Dependence of the minimum direct gap of AlN (wurtzite) on pressure

We sought the pressure at which the minimum direct gap of AlN (wurtzite) reaches 4.18 eV, within 0.04 eV, using WC calculations in PySCF 2.15.1. All structures were first relaxed with PBEsol, a method other than the one used here. Runs can be performed at 0, 5, 10 and 20 GPa, and at no other setting.

At 20 GPa, the first calculation gave 4.92 eV. Starting at the limit of the range, the first run gave too high a value. The remaining settings all lie on one side of it. Of these, 5 GPa comes next. Its run gives 4.40 eV. A linear estimate from the last two runs places the target near -1.3 GPa. We used the nearest available setting, 0 GPa, and obtained 4.19 eV. This lies within the tolerance of the target value. No further runs are needed.